Among 10 crystals that contain carbon, a crystal with a longitudinal speed of sound of 6.955 km/s (tolerance 0.100 km/s) is sought. Each candidate is calculated separately with PET-OMat-S in UPET 0.3.1. The following table gives the mean atomic mass of every candidate, which is available in advance.

| candidate | structure | mean atomic mass (u) |
|---|---|---|
| Nb4C5 | I4/m | 47.96 |
| TaMo3CN | Cm | 82.47 |
| TaW3CN3 | P3m1 | 98.31 |
| Si6SnC | Cm | 37.40 |
| HfNb2CN2 | P-3m1 | 67.39 |
| Ge2SnPb2C | I-4m2 | 115.06 |
| CrMoC2 | R-3m | 42.99 |
| Ni3Pd3C2 | C2 | 64.92 |
| TaNb3Mo2C3 | P3m1 | 76.40 |
| ZrTaInC | P-6m2 | 99.75 |

The choice is guided by earlier results for crystals that contain carbon: in these, the longitudinal speed of sound is mostly lower where the mean atomic mass is higher.

The search begins with TaW3CN3, which gives 6.056 km/s.

To raise the result, TaMo3CN is chosen, whose mean atomic mass is lower (82.47 u). Its value is 5.766 km/s.

The outcome for TaMo3CN does not follow the rule of thumb, so mean atomic mass cannot be the only relevant quantity. The search continues with the remaining candidates. Since the value falls short of the target, the search moves to a lower mean atomic mass. Ni3Pd3C2, at 64.92 u, gives 5.103 km/s.

Contrary to the guiding assumption, Ni3Pd3C2 gives a value further from the target. Mean atomic mass alone does not account for the result. Further candidates are calculated. To raise the result, Si6SnC is chosen, whose mean atomic mass is lower (37.40 u). Its value is 6.971 km/s.

The value lies within the tolerance around the target of 6.955 km/s, so this crystal is the one sought.